The search varies the share of Si replaced by C until the volume per atom of Si (P4_32_12) matches 9.362 Å³ within 0.600 Å³, using r2SCAN in VASP. Runs are possible at 0, 33.3, 58.3, 75 and 100 % only.

Starting at 33.3 %, the calculation gives 12.327 Å³. The value is too high, and a single run gives no direction, so the next run uses 58.3 %. It yields 9.278 Å³. With this result inside the tolerance, the search concludes after two runs. Exactly 9.362 Å³ would follow at about 57.6 %, by interpolation between the runs.